The question for GeSnO4 (Pmn2_1) is this: at which strain along [100] under uniaxial stress does its band gap come to 0.693 eV, within 0.010 eV? Calculations with PBEsol in VASP will tell us. In answering this, we are restricted to the settings at which a run can be made, namely 0, +1.5, +3 and +4.5 %.

Our first run is made at 0 % and returns 0.974 eV. The first run was made at one end of the range of settings, and its value came out too high. Only settings on one side of it are left to try, so we turn next to +1.5 %, which gives 0.875 eV.

A straight line through the last two runs reaches the target at about +4.3 %. The nearest available setting is +4.5 %, which gives 0.695 eV. The result therefore lies close enough to the target of 0.693 eV, and we stop after three runs.